The question addressed here is which of 13 point defects in crystals that contain aluminium reaches a substitution energy of 0.47 eV, with a tolerance of 0.06 eV. It is answered by calculating the substitution energy with PET-OMAD-S in UPET, candidate by candidate.

For each candidate, the change in volume per atom is available from earlier work and appears in the table below.

| candidate | crystal structure | defect | change in volume (%) |
|---|---|---|---|
| MgAl2 | I4_1/amd | Zn-doped, +1.5% biaxial strain in the (001) plane, cell of 24 atoms | −0.560 |
| AlInAsP | Pmm2 | Te-doped, cell of 32 atoms | 2.152 |
| Al3GaBiAs3 | R3m | Sn-doped, cell of 32 atoms | 1.632 |
| TiAl10Mo | R-3 | Ge-doped, cell of 48 atoms | 0.018 |
| TiAl6Mo | P4/mmm | Sc-doped, −1.2% biaxial strain in the (001) plane, cell of 32 atoms | 0.686 |
| CaAl2Ge2 | P-3m1 | Ga-doped, cell of 30 atoms | 0.034 |
| AlIn2As3 | Imm2 | Pb-doped, cell of 30 atoms | 2.428 |
| GaAlAs2 | R3m | Mg-doped, cell of 28 atoms | 1.303 |
| Al3Cu2 | P-3m1 | Si-doped, cell of 30 atoms | −0.109 |
| AlPtMo6 | Pm-3 | Si-doped, cell of 32 atoms | −0.412 |
| Ti2Al9W | P4/mmm | Ta-doped, cell of 24 atoms | 0.217 |
| Al5GaAs6 | Pmm2 | S-doped, cell of 24 atoms | −0.986 |
| Al4AsP3 | R3m | Sb-doped, cell of 32 atoms | 1.537 |

The search is guided by earlier results for point defects in crystals that contain aluminium: in these, a larger change in volume per atom is mostly accompanied by a higher substitution energy. Zn-doped MgAl2 is taken as the starting candidate, and its substitution energy is found to be −0.19 eV. With the value too low, Sc-doped TiAl6Mo is chosen next for its larger change in volume per atom of 0.686 %. The calculation returns 0.34 eV. Linear estimation from the two latest results points to a change in volume per atom near 0.992 %. The remaining candidate closest to this is Mg-doped GaAlAs2 (1.303 %), for which the result is 0.49 eV. This crystal therefore meets the target of 0.47 eV within the tolerance and is the one sought.